This section finds the biaxial strain in the (10-10) plane that gives In2O3 (R-3c) an in-plane stress of 0.854 GPa, within 0.200 GPa. All runs used SevenNet-0 as implemented in SevenNet. Only -1, -0.5, +0.5 and +1 % are available as settings for the runs.

Starting at -1 %, we obtain -2.033 GPa. The current result is too low. Because more stretching needs more tensile stress, the search moved to -0.5 %, which gave -1.014 GPa. A straight line through the last two runs reaches the target at about +0.42 %. The nearest available setting is +0.5 %, which gives 0.984 GPa. This meets the target within the tolerance. The search required three runs.